Target for Mg2SeS (Pmmn): a minimum direct gap of 2.47 eV, within 0.01 eV. I change the thickness of a film with (010) faces and calculate each setting with PBEsol in GPAW. I can only run the calculations at 5.3, 10.6, 16 and 21.3 Å.

Starting at 21.3 Å, I get 2.14 eV. My starting point was already at the end of the range, and the result there was too low. That leaves only one direction to go, so the next run was 10.6 Å, which gave 2.44 eV. Closer, but not there yet. Going further in the same direction, 5.3 Å gives 2.47 eV. Good enough: the result is within tolerance, and I made three runs in total.

I list every run so far below, in the order in which it was made.

```
thickness (Å)  minimum direct gap (eV)
21.3                              2.14
10.6                              2.44
5.3                               2.47
```